**Finding the pressure that gives ZrTiPb2O6 (P4/mmm) a target volume per atom**

At which pressure does the volume per atom of ZrTiPb2O6 (P4/mmm) reach 13.04 Å³, within 0.02 Å³? This is answered here by calculations with PBEsol in VASP 6.6.1. For reference, the available settings are 0, 1.5, 3 and 4.5 GPa, and no others.

At 0 GPa, the first calculation yields 13.19 Å³. The value so far is too high. Since pressure lowers the volume per atom, the next run moves to 1.5 GPa, which gives 13.08 Å³. That was a step in the right direction, though too short. At 3 GPa, further along, the result is 12.98 Å³. The search stops here with no setting found. The target of 13.04 Å³ falls between the results for the neighbouring settings 1.5 GPa and 3 GPa, but both miss the tolerance. The closest result is 13.08 Å³, for 1.5 GPa. Between them, a straight line reaches the target at about 2.1 GPa.